For ZrZn2AuPd4 (R-3m), the pressure is varied until the calculated lattice parameter a equals 4.42 Å within 0.01 Å. All runs use PBE in the unnamed code. Calculations are available only at the settings 0, 2.5, 5 and 10 GPa.

Starting at 0 GPa, the calculation produces 4.51 Å.

At this stage the value was too high. It is known that pressure usually shortens the lattice parameters. The search therefore turned to 5 GPa, and the result was 4.46 Å.

A straight line through the last two runs reaches the target at about 9.0 GPa. The nearest available setting is 10 GPa, which gives 4.42 Å.

This is close enough to the target of 4.42 Å, and the search stops.